Using VASP 6.6.1 with PBEsol, I went through 11 crystals of space group R-3m that contain boron one at a time to find one with a linear thermal expansion coefficient at 300 K of 6.37 ×10⁻⁶/K, within 0.10 ×10⁻⁶/K.

We already have the formation energy for all candidates from earlier calculations:

```
candidate  formation energy (eV/atom)
Ta2NbB6                         -0.74
Hf2TiB6                         -1.08
ScZr2B6                         -1.03
NbMo2B6                         -0.50
Ti2AlB6                         -0.75
TiAl2B6                         -0.36
Zr2VB6                          -0.90
Zr2NbB6                         -0.99
Zr2TaB6                         -0.97
YMg2B6                          -0.28
YHf2B6                          -0.92
```

Guide for the choice: in earlier results for crystals of space group R-3m that contain boron, those with a higher formation energy mostly also have a larger linear thermal expansion coefficient at 300 K.

Candidate 1 is YMg2B6, with a linear thermal expansion coefficient at 300 K of 7.42 ×10⁻⁶/K. The result is above the target, so the next candidate should have a lower formation energy. NbMo2B6 has -0.50 eV/atom and comes out at 6.37 ×10⁻⁶/K. That is the one. Finished after two runs.